### Screening crystals of two elements for a target volume per atom

Calculations with r2SCAN+rVV10, performed in VASP for one candidate at a time, are used to find which of 11 crystals of two elements has a volume per atom of 26.8 Å³ to within 0.6 Å³.

Known values of the mean atomic mass are listed for each candidate in the table below.

```json
[
  {"candidate": "PtSe", "structure": "zinc blende", "mean atomic mass (u)": 137},
  {"candidate": "EuS", "structure": "rock salt", "mean atomic mass (u)": 92},
  {"candidate": "EuO2", "structure": "fluorite", "mean atomic mass (u)": 61},
  {"candidate": "Al2Cu", "structure": "P4/mmm", "mean atomic mass (u)": 39},
  {"candidate": "AlNi", "structure": "CsCl type", "mean atomic mass (u)": 43},
  {"candidate": "MgI2", "structure": "CdI2 type", "mean atomic mass (u)": 93},
  {"candidate": "SnSe2", "structure": "Pnnm", "mean atomic mass (u)": 92},
  {"candidate": "CuI", "structure": "zinc blende", "mean atomic mass (u)": 95},
  {"candidate": "ZrC", "structure": "rock salt", "mean atomic mass (u)": 52},
  {"candidate": "TiO2", "structure": "I4_1/amd", "mean atomic mass (u)": 27},
  {"candidate": "H4C", "structure": "I-42m", "mean atomic mass (u)": 3}
]
```

For crystals of two elements, earlier results indicate that the volume per atom is mostly larger where the mean atomic mass is higher. This trend is used to choose the next candidate.

The first calculation, for EuS, gives 24.7 Å³. Since the result is too low, the search moves to a higher mean atomic mass. The candidate CuI, whose mean atomic mass is 95 u, gives 26.8 Å³. The search among the crystals is therefore complete, with this crystal meeting the target of 26.8 Å³.